Calculations with PBE in Quantum ESPRESSO 7.5 are made for one candidate at a time, to find which of 9 crystals that contain silicon has a formation energy of -0.62 eV/atom within 0.09 eV/atom. Values of the mean nearest-neighbour distance, obtained in earlier calculations, are given for each candidate in the following table.

| candidate | structure | mean nearest-neighbour distance (Å) |
|---|---|---|
| Zr3Si3N8 | P-6 | 1.843 |
| NiPdSi2 | Pmn2_1 | 2.357 |
| Al2SiO5 | Pnma | 1.692 |
| HfTiSiGe | Pmmm | 2.702 |
| WSi2 | P6_222 | 2.578 |
| Si5GeN8 | R-3m | 1.828 |
| SiO2 | I4_1/amd | 1.771 |
| VRuSi | half-Heusler | 2.474 |
| YVSi2 | Pmc2_1 | 2.537 |

Among crystals that contain silicon, a higher formation energy is mostly seen where the mean nearest-neighbour distance is larger, according to earlier results. This guides the selection.

The search starts with VRuSi, giving -0.25 eV/atom.

The value lies above the target. The next candidate, NiPdSi2, has a smaller mean nearest-neighbour distance (2.357 Å) and yields -0.46 eV/atom.

Since the target has been exceeded, Zr3Si3N8 is chosen for its smaller mean nearest-neighbour distance of 1.843 Å, and it gives -1.09 eV/atom.

From the results so far and the rule that guided the search, the wanted crystal is expected to have a mean nearest-neighbour distance between 1.843 Å and 2.357 Å. No untried candidate falls in this range, so the search is ended here. The closest result was obtained for NiPdSi2, with -0.46 eV/atom.